The question is which of 11 crystals of space group Pmmm that contain palladium has a density of 10.647 g/cm³, within 0.200 g/cm³. The density is calculated with PET-OMat-S in UPET, for one candidate at a time. The table lists each candidate with its mean atomic mass, which is already known.

| candidate | mean atomic mass (u) |
|---|---|
| Ni2PdPt | 104.72 |
| Fe3Pd4Pt | 98.54 |
| MnZnPd2 | 83.29 |
| Fe2CoPd | 69.26 |
| FeCoCuPd | 71.19 |
| FePd3 | 93.78 |
| CoAgPdPt | 117.08 |
| Pd5Pt | 121.20 |
| CoCuPdPt | 105.99 |
| Co3Pd | 70.80 |
| Mn2Ni5Pd | 63.72 |

For crystals of space group Pmmm that contain palladium, a higher mean atomic mass mostly goes with a higher density. The search uses this as a guide.

1. The search begins with Fe3Pd4Pt, which gives 11.456 g/cm³.
2. The result is too high. The next candidate is MnZnPd2, with a lower mean atomic mass of 83.29 u. It gives 9.365 g/cm³.
3. A straight line through the last two results puts the target at a mean atomic mass of about 92.64 u. Of the candidates left, FePd3 comes nearest, at 93.78 u. It gives 10.629 g/cm³.

This is the crystal that was looked for. The search ends here.